Tuning the mean nearest-neighbour distance of Zn2SeS (Pmn2_1) by biaxial strain in the (010) plane

We ask at which biaxial strain in the (010) plane the mean nearest-neighbour distance of Zn2SeS (Pmn2_1) reaches 2.378 Å, within 0.001 Å. Stillinger-Weber calculations in LAMMPS answer this. Calculations are available only at -0.8, 0, +0.8 and +1.6 %.

Run one uses 0 % and gives 2.382 Å.

Because stretching a crystal usually moves its atoms apart, a result that is too high points to -0.8 %. That setting gives 2.376 Å. Between the neighbouring settings -0.8 % and 0 %, the result passes through the target of 2.378 Å. Neither setting is within the tolerance. The nearest result is 2.376 Å at -0.8 %. By linear interpolation, the target would be reached at about -0.53 %.